**Target Fermi velocity: a search through crystals that contain iodine**

Task: find which of 9 crystals that contain iodine had a Fermi velocity of 2.469 ×10⁵ m/s, within 0.200 ×10⁵ m/s. The Fermi velocity was calculated with PBE in Quantum ESPRESSO 7.5, one candidate at a time. Geometry: relaxed with PBEsol prior to the calculations recorded here.

Known beforehand, the mean atomic mass of each candidate is listed below.

| candidate | mean atomic mass (u) |
|---|---|
| Zn2AsI (P-6m2) | 83 |
| Mn2PI (R-3m) | 67 |
| Zn2PI (P-6m2) | 72 |
| Ni2AsI (R3m) | 80 |
| Zn2PI (R-3m) | 72 |
| Zn2SbI (P-6m2) | 95 |
| Fe2PI (R-3m) | 67 |
| Co2IN (P3m1) | 65 |
| Cu2PI (R-3m) | 71 |

Among crystals that contain iodine, a higher mean atomic mass had mostly gone with a higher Fermi velocity in earlier results. The search was steered by this.

1. Run 1 was on Co2IN. The Fermi velocity came to 2.211 ×10⁵ m/s.
2. The last result was below the target. Next was Mn2PI, chosen for its higher mean atomic mass of 67 u, and it gave 2.562 ×10⁵ m/s.

The value fell within the tolerance, so the search ended with this crystal.